Search among crystals that contain caesium for a given Debye temperature

Target: a Debye temperature of 103.20 K within 6.00 K, among 15 crystals that contain caesium. Each candidate is calculated in turn with PET-MAD-S 1.6 in UPET 0.3.1.

The candidates with their known mean atomic mass:

\begin{tabular}{lrr}
\hline
candidate & structure & mean atomic mass (u) \\
\hline
Cs2AgAsCl6 & P4/mmm & 66 \\
Cs3KCl4 & Pm-3m & 72 \\
Cs4Au4I3Br9 & Amm2 & 121 \\
CsPbIF2 & Pmmm & 101 \\
Cs2CdPbH6 & Fm-3m & 59 \\
CsLuF4 & R-3m & 64 \\
CsNaGeBr6 & F-43m & 79 \\
Cs3RbBr4 & Im-3m & 100 \\
CsRbNaScF6 & P4/nmm & 40 \\
Cs3RbCl4 & Im-3m & 78 \\
CsPbI3 & cubic perovskite & 144 \\
CsTlF2 & P4/mmm & 94 \\
CsRb3F4 & Pm-3m & 58 \\
Cs2GePbI6 & P4/m & 131 \\
Cs2CdPbCl6 & Fm-3m & 80 \\
\hline
\end{tabular}

The search is guided by earlier results for crystals that contain caesium: where the mean atomic mass is higher, the Debye temperature is mostly lower. Candidate 1 is CsNaGeBr6, with a Debye temperature of 133.58 K. The value is above the target, so the next candidate has a higher mean atomic mass. This is CsTlF2 (94 u), which gives 156.94 K. Against the rule of thumb, the result for CsTlF2 moved away from the target. Mean atomic mass alone does not decide it. Search continues. The next candidate, Cs4Au4I3Br9, has a higher mean atomic mass of 121 u, since the last result was too high. It gives 99.01 K. This crystal is the one looked for, and the search ends here.